The question is which of 15 crystals of three elements has a density of 9.6 g/cm³, within 0.4 g/cm³. The density is calculated with PBE in GPAW, one candidate after the other. The table lists the mean atomic mass of each candidate. These values are already known.

```
candidate  structure  mean atomic mass (u)
Zn4Te3Se       P-4m2                  90.4
Sr2CrO4       I4/mmm                  41.6
CuAuGe2        P-3m1                 101.4
SiSnC2          P3m1                  42.7
Ti2GeO6           C2                  29.4
HgPt5P        P4/mmm                 172.4
Mn3Cr3Bi2      P-6m2                  92.3
Ni2PdPt         P4mm                 104.7
Ti2CO6          C222                  22.6
In3Pt3Sn2       Pmm2                 145.9
Na2SO           P31m                  23.5
MnCuAs        P4/nmm                  64.5
TiVSi2          R-3m                  38.7
V2Se8I          I422                  78.2
ZnNi2Cu      Heusler                  61.6
```

The search relies on a rule for crystals of three elements. From earlier results, those with a higher mean atomic mass mostly show a higher density.

We start with Zn4Te3Se. It gives 5.4 g/cm³. The result is below the target. Next is In3Pt3Sn2, whose mean atomic mass is higher, at 145.9 u. It gives 10.4 g/cm³. The result is above the target. Next is Ni2PdPt, whose mean atomic mass is lower, at 104.7 u. It gives 13.1 g/cm³. The result for Ni2PdPt moved away from the target, against the rule of thumb. So mean atomic mass is not all that counts. The search goes on. Since the result exceeds the target, the next candidate should have a lower mean atomic mass. Mn3Cr3Bi2 is chosen (92.3 u), and 9.8 g/cm³ is obtained. This crystal is the match. The search took four runs.